Goal of this workflow: among 12 crystals that contain molybdenum, find one whose maximum zone-centre phonon frequency without LO shift is within 20.00 cm⁻¹ of 246.61 cm⁻¹. The candidates are calculated one at a time in MACE 0.3.16 at the MACE-MPA-0 level. The table below lists the mean atomic mass of each candidate, which is already known.

```
candidate,structure,mean atomic mass (u)
WMoSi4,Cmmm,65.4
Ag3Mo,Fm-3m,104.9
NbWMoSi6,Imm2,60.1
VW2Mo3C6,P3m1,64.9
ZrTiMoSi6,P2,44.8
MoSiSn,P3_212,80.9
Ti2MoSi4Ge2,C222,49.9
La2CdMoO6,R-3,58.2
WMoSi4,P4/nmm,65.4
Ca2ZnMoO6,I4/m,33.7
Al3Ru4Mo,I4/mmm,72.6
ZrMoCN,R3m,53.3
```

Earlier results for crystals that contain molybdenum show that those with a higher mean atomic mass mostly have a lower maximum zone-centre phonon frequency without LO shift. This guides which candidate to try next. To begin, we calculate Ti2MoSi4Ge2 and obtain 370.53 cm⁻¹. Too high, so we pick a candidate with a higher mean atomic mass. VW2Mo3C6 has 64.9 u and gives 651.06 cm⁻¹. For VW2Mo3C6, the value went the wrong way despite the rule of thumb. The mean atomic mass does not tell the whole story. We need to come down, so we try Ag3Mo, whose mean atomic mass of 104.9 u is higher. The calculation gives 152.97 cm⁻¹. The result is below the target. Next is MoSiSn, whose mean atomic mass is lower at 80.9 u, and it comes out at 248.19 cm⁻¹. The result lies within the tolerance, which makes this crystal the answer.